Let's find a crystal among 13 crystals that contain oxygen whose volume per atom is 16.5 Å³, within 0.2 Å³. We run SevenNet with SevenNet-l3i5 on one candidate at a time.

We don't have to calculate the mean atomic mass. It is already known for all candidates:

| candidate | structure | mean atomic mass (u) |
|---|---|---|
| KLaZr2O6 | Amm2 | 46 |
| YScO3 | C2/m | 36 |
| GdGa2InO6 | Cm | 51 |
| In3Cu5O4 | C2 | 61 |
| SrTiO3 | cubic perovskite | 37 |
| ScInSiGeO7 | P1 | 34 |
| KNbO3 | cubic perovskite | 36 |
| BaAl2SnO6 | I-42m | 41 |
| HfSiO4 | Cmmm | 45 |
| Ba2CaZrHf2O9 | Amm2 | 60 |
| La2O3 | P-3m1 | 65 |
| Ba2SrTi3O9 | Pm | 43 |
| SiGeO4 | P-42_1m | 27 |

To choose the next candidate, we lean on earlier results for crystals that contain oxygen, which show that those with a higher mean atomic mass mostly have a larger volume per atom. We begin with KLaZr2O6. The calculation gives 14.8 Å³. As the result falls short of the target, GdGa2InO6, with a higher mean atomic mass of 51 u, is calculated next and gives 13.0 Å³. GdGa2InO6 doesn't follow the rule of thumb, since its result lies further from the target. So there is more to it than the mean atomic mass. With the value below the target, La2O3 is tried next for its higher mean atomic mass of 65 u. The result is 16.6 Å³. That matches the target of 16.5 Å³, and we can stop after three runs.